**Finding a target minimum direct gap among crystals that contain chlorine**

Which of 14 crystals that contain chlorine has a minimum direct gap of 2.69 eV, within 0.10 eV? The minimum direct gap is calculated for one candidate at a time, with PBEsol in GPAW.

The formation energy of each candidate is known from earlier calculations and is listed in the following table.

```
candidate   structure  formation energy (eV/atom)
LiCuCl2        P4/mmm                      −0.792
Na5Br2Cl3        Immm                      −1.784
CsBaI2Cl         Pmmm                      −1.983
Li6MgCl8        Fm-3m                      −1.899
Sc2CuAgCl8        P-4                      −1.509
K3Br2Cl         P-6m2                      −1.877
Rb5Br2Cl3        Immm                      −1.943
CsRbGe2Cl6         Pm                      −1.384
InCuCl4          R-3m                      −0.697
ZnCl2           I-42d                      −1.186
Ba2MgI2Cl4     I4/mmm                      −2.090
RbInBrCl         P4mm                      −1.298
RbCl        CsCl type                      −1.963
CsKPb2Cl6      P4/mmm                      −1.500
```

In earlier results for crystals that contain chlorine, the formation energy and the minimum direct gap mostly move in opposite directions: a higher formation energy goes with a smaller minimum direct gap. This is used to select the next candidate. Starting with Na5Br2Cl3, the minimum direct gap is found to be 4.22 eV. The value is above the target, which points to a higher formation energy. Accordingly, RbInBrCl (formation energy −1.298 eV/atom) is calculated and gives 2.73 eV. The result falls within the tolerance, and the search among the crystals stops here after two runs.